**Finding a crystal with a target density of states near the Fermi level among crystals of the CdI2 type**

Which of 12 crystals of the CdI2 type has a density of states near the Fermi level of 0.471 states/eV per atom, within 0.010 states/eV per atom? We calculate the density of states near the Fermi level of one candidate at a time with PBEsol in Elk 10.4.9. The structures come from an earlier relaxation with PBE. The search can draw on the mean atomic mass, known for all candidates and listed below.

```
candidate  mean atomic mass (u)
Al2Ge                     42.20
BaSi2                     64.50
TiTe2                    101.02
CaSi2                     32.08
PtTe2                    150.09
IrTe2                    149.14
Al2Sn                     57.56
Nb2C                      65.94
RhTe2                    119.37
Al2Ga                     41.23
Al2In                     56.26
SrSi2                     47.93
```

The search draws on a trend in earlier results for crystals of the CdI2 type. Those with a higher mean atomic mass mostly show a higher density of states near the Fermi level.

The search starts with SrSi2. Its density of states near the Fermi level is 0.212 states/eV per atom. To raise the value, we try IrTe2, with a mean atomic mass of 149.14 u, which is higher. It returns 0.615 states/eV per atom. The last two results, joined by a straight line, suggest a mean atomic mass of about 112.98 u. Among those left, RhTe2 (119.37 u) fits best. Its result is 0.565 states/eV per atom. Drawing a straight line through the latest two points, we expect the target at a mean atomic mass of about 63.40 u. BaSi2, with 64.50 u, is the nearest choice and returns 0.335 states/eV per atom. A linear estimate from the last two results points to a mean atomic mass near 96.94 u. The closest candidate left is TiTe2, at 101.02 u, which yields 0.496 states/eV per atom. That is too high, so we pick a crystal with a lower mean atomic mass: Nb2C, with 65.94 u. It gives 0.470 states/eV per atom. This crystal fits the target, and the search finishes after six runs.